## Picking one of the crystals that contain manganese by its density

We have 16 crystals that contain manganese to choose from. We want one with a density of 5.7 g/cm³, give or take 0.2 g/cm³. Each candidate is calculated in turn with PBE in the unnamed code.

The table below gives the known mean atomic mass of each candidate.

```
candidate	mean atomic mass (u)
TiMnH6 (Fm-3m)	14
BaMn3 (Cu3Au type)	76
MnIr3O6 (Fm-3m)	73
MnSn3 (Fm-3m)	103
MnO2 (rutile)	29
NbMnP2 (P6_3/mmc)	52
MnI (CsCl type)	91
MnSe (rock salt)	67
MnO (NiAs type)	35
MnCu5 (P4/mmm)	62
MnS (I-4m2)	43
MnSnO4 (P4/mmm)	40
KMnBr3 (cubic perovskite)	67
MnO (I4/mmm)	35
MnO (zinc blende)	35
MnF2 (P-3m1)	31
```

To choose, we use what earlier results show for crystals that contain manganese. Those with a higher mean atomic mass mostly have a higher density as well.

First candidate: MnO (I4/mmm). Its density is 5.1 g/cm³.

Too low. The next candidate should have a higher mean atomic mass. We choose MnS, whose mean atomic mass is 43 u, and get 3.5 g/cm³.

MnS moved us away from the target. The mean atomic mass alone does not decide the result. The search continues. We are below the target. So we look for a higher mean atomic mass. MnSe, at 67 u, gives 5.7 g/cm³.

So the search ends here, after three runs. This is the crystal we wanted.